**Volume per atom of Ga2PN (P4/mmm) as a function of share of Ga replaced by Al**

This entry determines the share of Ga replaced by Al at which Ga2PN (P4/mmm) attains a volume per atom of 13.252 Å³, within a tolerance of 0.040 Å³. The calculations use PBEsol and were run in the unnamed code. Calculations can be performed only at the following settings: 0, 25, 50, 75 and 100 %.

The first run, at 25 %, gives 13.022 Å³. The result lies below the target. To establish which way to move, a second run is made at 75 %, yielding 12.659 Å³.

Moving in the opposite direction, the next run is made at 0 %. It gives 13.256 Å³. The deviation from the target is within the tolerance, and the search ends here. Exactly 13.252 Å³ would, on interpolation between the runs, correspond to a setting of about 0.4 %.